Runs with PBEsol in VASP 6.6.1 are used to pin down the share of I replaced by Cl at which the band gap of Ag5PS4I2 (Amm2) equals 1.218 eV, to within 0.020 eV. We can run at 0, 25, 50, 75 and 100 % and at no other settings.

The first run, at 50 %, gives 1.129 eV. As the value is too low and a single run gives no direction, the next run is at 25 %. It comes out at 0.988 eV. A straight line through the last two runs reaches the target at about 66 %. The nearest setting available is 75 %, which gives 1.229 eV. That is near enough to 1.218 eV. Search finished after three runs.